## Candidates for a target formation energy among crystals of space group P-4m2 that contain sulfur

Among 15 crystals of space group P-4m2 that contain sulfur, one with a formation energy of -0.934 eV/atom, within 0.040 eV/atom, is sought. Calculations use PBEsol in Quantum ESPRESSO, one candidate per run. For each candidate, volume per atom is already available from earlier calculations:

| candidate | volume per atom (Å³) |
|---|---|
| ZnBeS2 | 16.6 |
| HfSnS4 | 20.9 |
| Hg6Te5S | 33.1 |
| Cd6Te5S | 32.6 |
| TiSnS4 | 21.1 |
| In2CuAgS4 | 22.2 |
| Zn2SeS | 20.7 |
| Be2SeS | 15.5 |
| Zn6Te5S | 26.3 |
| Cd4Se3S | 27.3 |
| Cd2SeS | 26.5 |
| Zr3HfS8 | 19.9 |
| InAgS2 | 23.8 |
| Y2Ti2S3O3 | 16.6 |
| KLiH2S2 | 19.3 |

Among crystals of space group P-4m2 that contain sulfur, volume per atom and formation energy mostly rise together in earlier results: a larger volume per atom goes with a higher formation energy. The search uses this.

First run: InAgS2, giving -0.431 eV/atom. Since the value exceeds the target, KLiH2S2 is chosen next for its smaller volume per atom of 19.3 Å³. Result: -0.650 eV/atom. The last value is too high. Moving to a smaller volume per atom, the next candidate is ZnBeS2, with 16.6 Å³. It gives -0.941 eV/atom. This crystal satisfies the requirement, so no further candidates are checked. Total: three runs.